Search over strain along [110] under uniaxial stress for MgO (rock salt). Goal: uniaxial stress 2.5 GPa ± 0.5 GPa. Each run uses PBE+D3(BJ) in Quantum ESPRESSO. Runs are available only at -1.5, -0.75, +0.75 and +1.5 %.

The search begins at -0.75 %, with a result of -2.4 GPa. The result so far is too low, and more stretching needs more tensile stress. This points to +1.5 %, which gives 4.5 GPa.

A straight line through the last two runs reaches the target at about +0.85 %. The nearest available setting, +0.75 %, gives 2.3 GPa. The target is 2.5 GPa, and this result is within tolerance. The search ends after three runs.